Which of 10 films with (001) faces comes to an ionisation energy of 3.6 eV, give or take 0.2 eV? To find out, r2SCAN calculations in VASP are run for one candidate at a time. The geometries are taken from an earlier relaxation carried out with PBE. Earlier calculations give the band gap of each candidate, as listed in the table below.

```
candidate	crystal structure	film	band gap (eV)
ZnO(001)	rock salt	13.0 Å	1.23
KSbS2(001)	C2/c	14.8 Å	1.64
Sc2InN3(001)	–	14 Å, In at the surface	0.58
SiO2(001)	P4_12_12	10.7 Å	4.14
MgO(001)	rock salt	4.2 Å	3.93
ScN(001)	rock salt	11.3 Å	0.38
PbTe(001)	rock salt	16.4 Å	1.17
ZnWO4(001)	P2/c	10.0 Å	3.51
MgS(001)	rock salt	15.7 Å	3.42
LaNbO4(001)	I4_1/a	8.8 Å	4.28
```

Earlier results for films with (001) faces point to a tendency for the ionisation energy to be higher when the band gap is larger, and the search makes use of this. The first candidate is ZnWO4(001), with a calculated ionisation energy of 8.1 eV. To bring the result down, a crystal with a smaller band gap is needed, and ScN(001), with a band gap of 0.38 eV, gives 3.7 eV. With this the result falls inside the tolerance, which identifies the crystal that was looked for.